The aim here is to find the pressure at which CoHSe2 (Cmcm) has a volume per atom of 16.24 Å³, to within 0.08 Å³. The runs were done with PET-OMat-S in UPET 0.3.1. Bear in mind that we can only look at 0, 2.5, 5 and 10 GPa, since those are the settings for which runs can be done here.

A first calculation at 0 GPa yields 16.78 Å³. The value so far is too high. Since pressure lowers the volume per atom, the next setting to try is 2.5 GPa, which gives 16.28 Å³. This is within the tolerance of the target, so the search stops here after two runs.